For SnS2 (I-42d), at which thickness of a film with (110) faces does the minimum direct gap come to 1.487 eV within 0.007 eV? This is settled by rVV10 calculations in VASP. These runs used structures relaxed previously with PBE. Runs can only be done at 8.7, 10.9, 13 and 15.2 Å. Nothing in between is available.

We begin at 10.9 Å, which gives 1.416 eV. The result falls short of the target, but one run alone says nothing about the direction, so 13 Å is tried next and gives 1.376 eV. The change was in the wrong direction, so 8.7 Å, on the opposite side, is tried next. It gives 1.490 eV. Inside the tolerance, so no further runs are needed. Three runs in all.